This search covers 13 crystals of space group Pm-3m. The aim is a maximum zone-centre phonon frequency without LO shift of 88 cm⁻¹, with a tolerance of 10 cm⁻¹, and the maximum zone-centre phonon frequency without LO shift is computed with PET-MAD-S 1.6 in UPET for one candidate at a time.

The mean atomic mass is already known for each candidate and is listed in the table below.

\begin{tabular}{lr}
\hline
candidate & mean atomic mass (u) \\
\hline
Sc3AgN & 51.3 \\
Ca3SiO & 32.9 \\
Ca3GeO & 41.8 \\
Pb4TeSe3 & 149.2 \\
Y3MgN & 61.0 \\
MgNi3C & 42.5 \\
Ta3NbC4 & 85.5 \\
Ca3PbO & 68.7 \\
Ti3TaC4 & 46.6 \\
Sc3InC & 52.3 \\
CaB6 & 15.0 \\
Ca3SnO & 51.0 \\
Ti4CN3 & 30.7 \\
\hline
\end{tabular}

For crystals of space group Pm-3m, previous results suggest that the mean atomic mass and the maximum zone-centre phonon frequency without LO shift tend to move in opposite directions: a higher mean atomic mass mostly means a lower maximum zone-centre phonon frequency without LO shift. The search makes use of this. Our first calculation was for MgNi3C. Its maximum zone-centre phonon frequency without LO shift is 600 cm⁻¹. The target lies lower, so we went to a crystal with a higher mean atomic mass: Ta3NbC4, at 85.5 u, which gives 527 cm⁻¹. That is too high, so the next candidate should have a higher mean atomic mass. We chose Pb4TeSe3, whose mean atomic mass is 149.2 u, and it gives 83 cm⁻¹. The result lies close enough to 88 cm⁻¹, which makes this crystal the one we wanted. The search ended after three runs.